To find a crystal with a band gap of 1.99 eV, within 0.08 eV, among 10 crystals that contain zinc, we calculate the band gap of the candidates one by one, with LDA in GPAW. Before these calculations, the structures had been relaxed with a different method, PBE.

We already know the mean atomic mass of all candidates, as follows.

<table>
<tr><th>candidate</th><th>mean atomic mass (u)</th></tr>
<tr><td>Mg2ZnAg3 (R-3m)</td><td>72.9</td></tr>
<tr><td>Zn2TeSe (P3m1)</td><td>84.3</td></tr>
<tr><td>Zn2CdAsP (P4mm)</td><td>69.8</td></tr>
<tr><td>ZnSnN2 (R3m)</td><td>53.0</td></tr>
<tr><td>MgZn3Se4 (Pm-3m)</td><td>67.0</td></tr>
<tr><td>ZnSnO3 (R-3)</td><td>46.4</td></tr>
<tr><td>Zn3CdSe2S2 (P3m1)</td><td>66.3</td></tr>
<tr><td>Zn3WS6 (Fm-3m)</td><td>57.2</td></tr>
<tr><td>Zn2Al3GaO8 (Cm)</td><td>29.2</td></tr>
<tr><td>MgZnO2 (Pmc2_1)</td><td>30.4</td></tr>
</table>

Among crystals that contain zinc, a higher mean atomic mass has mostly gone with a smaller band gap in earlier results. We use this to decide which candidate to try.

First we calculate MgZn3Se4 and obtain 0.00 eV. Since the value is too low, we pick a candidate with a lower mean atomic mass. That is Zn2Al3GaO8, at 29.2 u, which yields 2.16 eV. The straight line through the two most recent results meets the target at a mean atomic mass near 32.2 u. So MgZnO2 is next, at 30.4 u, and it gives 1.96 eV. That settles it: MgZnO2, at 1.96 eV, meets the target after three runs.